SiC (zinc blende): adjusting pressure to reach a given density

For SiC (zinc blende) I look for the pressure that brings the density to 3.234 g/cm³ within 0.004 g/cm³. The runs are PBEsol calculations done in SIESTA. Calculations can be done at 0, 2, 4 and 6 GPa and at no other settings.

The first run, at 0 GPa, gives 3.177 g/cm³. The value so far is too low. Since pressure raises the density, I move to 2 GPa, which gives 3.206 g/cm³.

A linear estimate from the last two runs puts the target near 3.9 GPa. I run at 4 GPa, the closest available setting, and get 3.235 g/cm³. The result falls inside the tolerance, and I stop the search at this point.